**Effective electron mass across crystals of space group Amm2: progress toward a match**

Using PBE in CP2K, we searched among 11 crystals of space group Amm2 for one whose effective electron mass is 0.60 mₑ, allowing a deviation of 0.05 mₑ, and calculated the candidates one by one. All calculations start from structures that had previously been relaxed with PBEsol. For each of the candidates, the minimum direct gap is available from previous calculations, as shown below.

| candidate | minimum direct gap (eV) |
|---|---|
| Sr2NbSbO6 | 2.71 |
| Ga3AlN4 | 2.25 |
| MgZn3O4 | 1.30 |
| Sr2HfPbO6 | 1.46 |
| NbGe2SbO6 | 1.83 |
| CsPbIBr2 | 1.62 |
| NbSn2SbO6 | 1.32 |
| Hf3GeO8 | 2.54 |
| KTi2BiO6 | 2.84 |
| NbPb2SbO6 | 2.14 |
| Sr2ZrHfO6 | 3.93 |

Among crystals of space group Amm2, a larger minimum direct gap has generally gone together with a larger effective electron mass in earlier results, so the search was steered accordingly.

We began with Ga3AlN4 and obtained an effective electron mass of 0.20 mₑ. Since the value lay below the target, the next candidate was KTi2BiO6, which has a larger minimum direct gap of 2.84 eV, and its calculation returned 1.38 mₑ. A linear estimate from the latest two points places the target at a minimum direct gap of about 2.45 eV, and Hf3GeO8, whose minimum direct gap of 2.54 eV is closest among those left, gave 0.62 mₑ. That matches the target of 0.60 mₑ, and the search was complete.